We look for the strain along [110] under uniaxial stress that brings the mean nearest-neighbour distance of Hf2Ta5C7 (I4/mmm) to 2.238 Å, to within 0.001 Å, with SevenNet-0 calculations run in SevenNet. You can run the calculation at 0, +1, +2 and +3 %, but at no other setting.

The run at 0 % comes first and returns 2.242 Å.

Since the first run, at an extreme setting, came out too high, the search can only move in one direction. +1 % is next and yields 2.238 Å. The result is close enough to 2.238 Å, and the search ends here.